**Finding the strain along [110] under uniaxial stress that sets the band gap of SiO2 (rutile)**

The target is a band gap of 5.04 eV for SiO2 (rutile), with a tolerance of 0.01 eV. The strain along [110] under uniaxial stress is varied, and each setting is calculated with PBE in the unnamed code. Only the values -1.2, 0, +1.2 and +2.4 % can be sampled in the calculations.

A first run at +2.4 % yields 4.84 eV. Run one used the outermost setting, and the value came out too low. The remaining settings are all on one side. The search moved to 0 %. This run gave 5.04 eV. This result lies close enough to the target of 5.04 eV. The search stops after two runs.